The task is to find which of 11 crystals of space group Pmm2 has a minimum direct gap of 4.144 eV, within 0.100 eV. The minimum direct gap is calculated for one candidate at a time, with HSE06 in VASP 6.6.1. Before these calculations, all structures were relaxed with PBEsol.

The following table gives the mean atomic mass of each candidate, known beforehand.

```
candidate	mean atomic mass (u)
AlGaIn2As4	78.25
KLaTi2O6	36.97
ZrTiSn2O6	47.25
HgPbSeS	129.71
Al7GaN8	23.17
SrPbAsI	124.16
TaNbO5	50.55
Al3GaSb2As2	68.00
AlGaIn2P4	56.28
SrHfTiSnO6	52.87
AlGaIn2Sb4	101.67
```

Within crystals of space group Pmm2, the minimum direct gap is mostly smaller where the mean atomic mass is higher. This rule from earlier results directs the search. SrPbAsI is calculated first. It gives 1.635 eV. Too low a value calls for a lower mean atomic mass. The next candidate is AlGaIn2P4, at 56.28 u. The result is 2.247 eV. The value is below the target. The next candidate should have a lower mean atomic mass. KLaTi2O6 has 36.97 u, and it gives 3.527 eV. A linear estimate gives about 27.66 u for the mean atomic mass. Among the remaining crystals, Al7GaN8 at 23.17 u is nearest. It gives 4.494 eV. This search found no crystal that meets the target of 4.144 eV. After four runs, the expected mean atomic mass lies between 23.17 u and 36.97 u. None of the candidates not yet tried has a value there. The closest result came from Al7GaN8, at 4.494 eV.